We want the biaxial strain in the (010) plane at which the density of states near the Fermi level of Ti4V3MoN4 (Pmm2) comes to 0.72 states/eV per atom, give or take 0.01 states/eV per atom, and we are finding it with PBEsol in VASP. We can carry out the calculations at -3, -1.5, 0, +1.5 and +3 %, and at no other settings.

At 0 %, the starting point, the result is 0.68 states/eV per atom. That is too low, and one run doesn't tell us which way to go, so we tried +1.5 % next. It gives 0.72 states/eV per atom. This meets the target of 0.72 states/eV per atom within the tolerance, and the search is finished.